Target: a mean nearest-neighbour distance of 2.5975 Å ± 0.0001 Å for NbWTeSe3 (P3m1), by adjusting the strain along [1-100] under uniaxial stress. Calculations: r2SCAN+D3(BJ), VASP. Only the settings -1, 0, +1 and +2 % are available for runs.

Starting at 0 %, the result is 2.5970 Å.

Stretching a crystal usually moves its atoms apart. With the value so far too low, the search continues at +2 %, which yields 2.5975 Å. This meets the target of 2.5975 Å within tolerance, and the search ends after two runs in total.